### Finding the biaxial strain in the (001) plane that gives ScInN2 (C2/m) a target density

Which biaxial strain in the (001) plane brings the density of ScInN2 (C2/m) to 6.08 g/cm³, within 0.02 g/cm³? The answer is sought with MACE-MPA-0 in MACE 0.3.16. Calculations are available only at the following settings: 0, +1.5, +3 and +4.5 %.

The first run, at 0 %, gives 6.38 g/cm³. The value so far is too high. Since stretching a crystal usually lowers its density, the next run moves to +1.5 %, which gives 6.27 g/cm³. The last two runs, joined by a straight line, point to about +4.1 %. The run at +4.5 %, the nearest setting, gives 6.03 g/cm³. The results at +1.5 % and +4.5 % enclose the target. A run at +3 % gives 6.15 g/cm³. Neither +3 % nor +4.5 % gives a result within the tolerance, although the target of 6.08 g/cm³ falls between them and no setting lies in between. Of the two, +4.5 % comes closer, with 6.03 g/cm³. A straight line through both results meets the target at roughly +3.9 %.